# Progress on adjusting biaxial strain in the (111) plane to bring the maximum zone-centre phonon frequency without LO shift of Ge (diamond) to a target value

At which biaxial strain in the (111) plane does Ge (diamond) reach a maximum zone-centre phonon frequency without LO shift of 293.83 cm⁻¹, within 0.50 cm⁻¹? We settle this with r2SCAN calculations done in GPAW. The calculations can be done at -0.75, 0, +0.75 and +1.5 % and at no other settings.

At 0 %, the starting point, the result is 299.60 cm⁻¹. The value is above the target. With only one point we cannot yet see the direction, so the next run was at +1.5 %, giving 293.55 cm⁻¹. This is within the tolerance. The search ends at +1.5 %, with 293.55 cm⁻¹, after two runs in total.